Finding a crystal with the right minimum direct gap among crystals of space group R3m

Which of these 10 crystals of space group R3m has a minimum direct gap of 2.48 eV? We accept anything within 0.07 eV and check candidates one by one with r2SCAN calculations in VASP. Before any of this, the structures had already been relaxed with PBEsol.

The mean atomic mass is known for each crystal on the list:

| candidate | mean atomic mass (u) |
|---|---|
| SnPb4Te4Se | 153.69 |
| Al2AsP | 39.96 |
| ZnAlGaO4 | 32.30 |
| NaBiTe2 | 121.79 |
| AlGa3Sb4 | 90.40 |
| Cd5Hg2S7 | 84.83 |
| GaAlAs2 | 61.64 |
| Y2Sc2GaN5 | 40.75 |
| YSc2InN4 | 43.71 |
| TaCu3Te3Se | 104.17 |

Earlier results give a useful rule for crystals of space group R3m: where the mean atomic mass is higher, the minimum direct gap is mostly smaller. We let this guide the choice. Starting with Cd5Hg2S7, the minimum direct gap is 0.81 eV. This is below the target. The next crystal is ZnAlGaO4, whose mean atomic mass of 32.30 u is lower. It gives 2.49 eV. This is the crystal we were looking for, so the search ends here.